On the share of I replaced by Br required for a given entropy at 298 K of RbI (rock salt)

The question considered here is which share of I replaced by Br gives RbI (rock salt) an entropy at 298 K of 59.1 J/(K·mol of atoms), to within 0.3 J/(K·mol of atoms). It is answered with PET-OMAD-S calculations carried out in UPET 0.3.1. The set of settings at which calculations were possible is limited to 0, 25, 50, 75 and 100 %.

The search begins at 0 %, where the value obtained is 60.3 J/(K·mol of atoms).
A value that is too high at an extreme setting leaves only one direction open. Accordingly, 50 % was examined next, and it gave 58.2 J/(K·mol of atoms).
The last two results, joined by a straight line, indicate a setting of about 29 %. The next run uses the closest available value, 25 %, and gives 59.3 J/(K·mol of atoms).
This value meets the target of 59.1 J/(K·mol of atoms) within the tolerance, so no further runs are required.